Screening crystals that contain arsenic for a chosen band gap

Among 12 crystals that contain arsenic, I searched for one with a band gap within 0.1 eV of 4.1 eV, calculating the candidates one at a time with HSE06 in the unnamed plane-wave code.

For all candidates, the mean atomic mass was known beforehand. It is listed here.

```
candidate              mean atomic mass (u)
Ga6As5N (P31m)                         67.2
Al4HgAs4Se (R3m)                       68.7
Ca4As2O (I4/mmm)                       46.6
BAs (wurtzite)                         42.9
GaAlAs2 (I-42d)                        61.6
CoAs2O6 (P-31m)                        33.9
BeCdSi2As4 (I-4)                       59.7
Ba2MgAs2 (Cmc2_1)                      89.8
Al4In2Sb4AsP (Cm)                      77.5
AlIn5Sb3As3 (P3m1)                     99.3
AgAsSeS (R3m)                          73.5
MgSiSbAs (I2_12_12_1)                  62.3
```

I relied on a trend seen in earlier results for crystals that contain arsenic: where the mean atomic mass is higher, the band gap mostly falls.

The first candidate is GaAlAs2, and its band gap comes out as 2.1 eV. Since the result is too low, the next candidate has a lower mean atomic mass. I chose CoAs2O6 (33.9 u), which gives 4.1 eV. This crystal meets the target of 4.1 eV, and I ended the search here.